## Which of the tantalum-doped crystals that contain oxygen has the required change in volume per atom

The task is to find which of 12 tantalum-doped crystals that contain oxygen has a change in volume per atom of 1.312 %, within 0.080 %. The change in volume per atom is computed with PET-OMAD-S in UPET 0.3.1, one candidate at a time. The table below lists the distance to the site's neighbours of each candidate, taken from earlier calculations.

```
candidate  crystal structure                      defect  mean distance to neighbours (Å)
WMoO6                 P4/nmm  Ta-doped, cell of 32 atoms                           1.9252
WO3                   P4/ncc  Ta-doped, cell of 32 atoms                           1.9753
Ba2MgWO6               Fm-3m  Ta-doped, cell of 40 atoms                           1.9914
HfWO4                   Cmmm  Ta-doped, cell of 24 atoms                           2.0224
Hf2GeSnO8               Immm  Ta-doped, cell of 36 atoms                           1.9955
HfWO5                   Pmma  Ta-doped, cell of 28 atoms                           1.9606
ReMoO6                  P4mm  Ta-doped, cell of 32 atoms                           1.9524
IrWO4                   Cmmm  Ta-doped, cell of 24 atoms                           2.0002
Ba2Nb5O9              P4/mmm  Ta-doped, cell of 32 atoms                           2.0696
IrO2                P4_2/mnm  Ta-doped, cell of 24 atoms                           1.9818
BaZrO3      cubic perovskite  Ta-doped, cell of 35 atoms                           2.0053
Li2IrReO6                 R3  Ta-doped, cell of 40 atoms                           1.9665
```

In earlier results for tantalum-doped crystals that contain oxygen, candidates with a larger distance to the site's neighbours mostly showed a smaller change in volume per atom. That trend guides the selection here.

1. The calculation for Ta-doped Li2IrReO6, our first candidate, returns 1.002 %.
2. Since the value is too low, the next choice is Ta-doped ReMoO6, whose distance to the site's neighbours of 1.9524 Å is smaller. It yields 1.301 %.

This is close enough to the target, and the search among the candidates ends here after two runs.